**Target density for Al2Au (antifluorite): search over pressure**

This search targets a density of 8.5 g/cm³, within 0.1 g/cm³, for Al2Au (antifluorite), varying the pressure. All runs use MACE-MPA-0 in MACE. Calculations are available only at the following settings: 0, 5, 10 and 20 GPa.

The first run, at 0 GPa, gives 7.5 g/cm³.

It is known that pressure raises the density. As the value was too low, the search moved to 10 GPa, and the result was 8.1 g/cm³.

The linear estimate from the last two runs is about 16.7 GPa. The run is made at 20 GPa, the nearest available setting, and gives 8.5 g/cm³.

This meets the target within the tolerance. In total, three runs were needed.